Among 14 crystals that contain scandium, one is sought whose elastic constant C12 lies within 5.00 GPa of 116.19 GPa. Candidates are calculated one after the other, using PBE in SIESTA. The table lists the formation energy of each candidate, taken from earlier calculations.

\begin{tabular}{lrr}
\hline
candidate & structure & formation energy (eV/atom) \\
\hline
ScGaN2 & P4/mmm & -1.0766 \\
ScN & P6\_3/mmc & -2.0792 \\
ScTaS2 & P-3m1 & -1.3337 \\
CaSc2CO2 & I4/mmm & -2.0862 \\
YScAlN3 & P3m1 & -1.6754 \\
ScAuF4 & R-3m & -2.8089 \\
Li6LaSc & R-3m & 0.2133 \\
ScGaO3 & R32 & -2.7490 \\
ScZnInO4 & R3m & -2.1572 \\
Sc2CdO4 & spinel & -2.9315 \\
Li6ScPb & R-3m & -0.0295 \\
ScN & zinc blende & -1.8299 \\
Sc3InB & Pm-3m & -0.4333 \\
LiScF4 & R-3m & -3.7523 \\
\hline
\end{tabular}

Earlier data on crystals that contain scandium link the formation energy to the elastic constant C12. A higher formation energy there mostly means a lower elastic constant C12. This directs the search. Starting with ScGaO3 gives 145.96 GPa. This is too high. A crystal with a higher formation energy is next: ScN (P6_3/mmc), with −2.0792 eV/atom. It gives 161.90 GPa. The run for ScN (P6_3/mmc) went the wrong way. The formation energy evidently does not settle the outcome by itself. To lower the result, ScTaS2 is taken next, with a higher formation energy of −1.3337 eV/atom. It gives 101.44 GPa. By a straight line through the last two results, the target lies at a formation energy of about −1.5156 eV/atom. Among those not yet calculated, YScAlN3 is closest, with −1.6754 eV/atom. Its result is 119.54 GPa. This is within tolerance. The search ends with YScAlN3, at 119.54 GPa, after four runs.